This entry determines the share of Si replaced by Ge at which the distance to the site's neighbours of PdPtSi2 (Pmc2_1) reaches 2.5974 Å, within 0.0030 Å, using r2SCAN calculations in VASP 6.6.1. Calculations are available only at the following settings: 0, 6.25, 12.5 and 25 %.

The search begins at 6.25 %, with a result of 2.6481 Å. The result exceeds the target. To find the direction, a second run follows at 25 % and yields 2.6513 Å. The last step went the wrong way, so the next run is on the other side, at 0 %. It gives 2.5956 Å. That result meets the target of 2.5974 Å within the tolerance, so no further runs are needed.